### Target mean nearest-neighbour distance for Cu5AuSn6 (P-3m1), varying the biaxial strain in the (10-10) plane

This search looks for the biaxial strain in the (10-10) plane that brings the mean nearest-neighbour distance of Cu5AuSn6 (P-3m1) to 2.65 Å, within 0.01 Å, using PET-OMat-S in UPET. Runs are possible only at -1.5, 0, +1.5 and +3 %.

Run one is at −1.5 % and gives 2.62 Å. Stretching a crystal usually moves its atoms apart. With the current value too low, that points to +1.5 %, which gives 2.67 Å. A straight line through the last two runs reaches the target at about +0.3 %. The nearest available setting is 0 %, which gives 2.65 Å. Target reached within the tolerance after three runs, so no further runs are needed.

Full run list, in order:

| strain (%) | mean nearest-neighbour distance (Å) |
|---|---|
| −1.5 | 2.62 |
| 1.5 | 2.67 |
| 0 | 2.65 |